### SrBiAsO6 (P312) and the biaxial strain in the (0001) plane needed for a target in-plane stress

This search asks which biaxial strain in the (0001) plane gives SrBiAsO6 (P312) an in-plane stress of 2.98 GPa, to within 0.70 GPa. Each step is an r2SCAN+D3(BJ) calculation in the unnamed code. Each candidate setting must come from this list: -2.4, -1.2, +1.2 and +2.4 %.

We start at -1.2 % and obtain -3.58 GPa. The value so far is too low. Since more stretching needs more tensile stress, the next run moves to +1.2 %, which gives 3.39 GPa. This result lies close enough to the target of 2.98 GPa, and the search ends after two runs.